The aim is to identify which of 11 crystals that contain silicon has a band gap of 3.34 eV, within 0.20 eV. The band gap is calculated for one candidate at a time, using HSE06 in VASP. All calculations were performed on structures that had been relaxed beforehand with PBEsol.

For all candidates, the mean atomic mass is available in advance. The values are as follows.

| candidate | mean atomic mass (u) |
|---|---|
| HfSiGeN4 (Pm) | 47.9 |
| SiPb6O8 (P6_3mc) | 93.3 |
| Si2GeSn (Pmm2) | 61.9 |
| Li4ZrTiSi2O10 (P4mm) | 21.3 |
| Si3Ge5Sn2 (C2) | 68.5 |
| CsAlSiO4 (P1) | 36.0 |
| Ag2HgSiO4 (Pc) | 63.6 |
| Li4La4SiGe5 (Cm) | 69.6 |
| SiGe (P-6m2) | 50.4 |
| Si2GeSn (P-4m2) | 61.9 |
| Zn2SiGeN4 (Pc) | 35.9 |

Previous calculations on crystals that contain silicon show a tendency for the band gap to be smaller when the mean atomic mass is higher. This tendency informs the choice of the next candidate. Starting with CsAlSiO4, the result obtained is 5.73 eV. The target has been exceeded, which calls for a higher mean atomic mass. The next candidate is Si2GeSn (P-4m2), with 61.9 u, and the result is 0.80 eV. A straight line through the last two results places the target at a mean atomic mass of about 48.6 u. Of the remaining candidates, HfSiGeN4 comes closest, at 47.9 u, and gives 3.27 eV. The value agrees with the target of 3.34 eV within the tolerance, so this crystal is the one being looked for.